Among 12 crystals that contain fluorine, one with a minimum direct gap of 2.40 eV, within 0.20 eV, is sought. Candidates are calculated one at a time with r2SCAN in VASP. All structures had first been relaxed, using PBE. The candidates and their known mean atomic mass are as follows:

```
candidate,mean atomic mass (u)
ZnF2 (rutile),34.46
Cs4RbBr2F3 (P4/mmm),83.39
CdPtF6 (R-3),52.68
Cs3TiF7 (P4/mbm),52.69
CaF2 (Pmc2_1),26.02
Mg3Br4F2 (I4/mmm),47.84
RbF (rock salt),52.23
CaF2 (P4/mmm),26.02
Rb2SnF6 (P-3m1),44.85
TlF (rock salt),111.69
CaZnPt2F12 (P-1),45.22
NaYF4 (R-3m),31.31
```

In earlier results for crystals that contain fluorine, mean atomic mass and minimum direct gap mostly move in opposite directions, a higher mean atomic mass coming with lower values of minimum direct gap. The next candidate is chosen accordingly.

First comes CaF2 (P4/mmm), which gives 6.41 eV. This is more than the target, which points toward a higher mean atomic mass. Cs4RbBr2F3, with 83.39 u, gives 4.83 eV. This is above the target. A candidate with a higher mean atomic mass should help, and TlF has one, at 111.69 u. Its result is 2.58 eV. The search therefore ends here with the crystal sought.